**NaTaN2 (R-3m): matching a target density by adjusting the pressure**

Using GPAW with r2SCAN, we search for the pressure at which NaTaN2 (R-3m) has a density of 8.54 g/cm³, to within 0.02 g/cm³. Runs can be done at 0, 2.5, 5, 7.5 and 10 GPa, but not at any setting in between or beyond.

A first calculation at 10 GPa yields 8.61 g/cm³. Physics helps here: pressure raises the density. As the current value is too high, we move to 7.5 GPa. The result is 8.49 g/cm³. The target of 8.54 g/cm³ sits between the results of two neighbouring settings, 7.5 GPa and 10 GPa, but neither result is close enough. 7.5 GPa is the nearer of the two, with 8.49 g/cm³. Joining the two results with a straight line gives an estimate of about 8.5 GPa.